Searching crystals of space group Immm that contain boron for a target density of states near the Fermi level

Which of 8 crystals of space group Immm that contain boron has a density of states near the Fermi level of 0.540 states/eV per atom, within 0.020 states/eV per atom? We calculate the density of states near the Fermi level with PBEsol in Quantum ESPRESSO, one candidate at a time.

Earlier calculations supply the mean nearest-neighbour distances listed here for all candidates.

| candidate | mean nearest-neighbour distance (Å) |
|---|---|
| NiW2B2 | 2.08 |
| CoW2B2 | 2.09 |
| Ru2MoB4 | 2.00 |
| MoB4 | 1.86 |
| Co2MoB4 | 1.92 |
| FeW2B2 | 2.10 |
| Fe2MoB4 | 1.93 |
| MgAlB4 | 1.97 |

Earlier results on crystals of space group Immm that contain boron guide the selection. Where the mean nearest-neighbour distance is larger, the density of states near the Fermi level is mostly higher as well. For NiW2B2, the first candidate, the calculation gives 0.304 states/eV per atom. Since the value is too low, we choose FeW2B2, whose mean nearest-neighbour distance is larger at 2.10 Å. Its result is 0.531 states/eV per atom. That is within the tolerance, so this crystal is the one sought. The search stops here.